For AlGaSbP (P3m1), runs with PBEsol in VASP 6.6.1 were used to locate the thickness of a film with (11-20) faces that gives a minimum direct gap of 1.6 eV ± 0.1 eV. Results exist for the settings 4.1, 8.2, 12.3 and 16.4 Å only. Intermediate settings were not computed.

A first calculation at 8.2 Å gives 1.2 eV.

The value is too low, and a single point does not indicate the direction of change. A second run at 12.3 Å gives 0.7 eV.

The last step went the wrong way. A run on the other side, at 4.1 Å, gives 1.6 eV.

The search is complete. The setting 4.1 Å gives 1.6 eV, within the tolerance.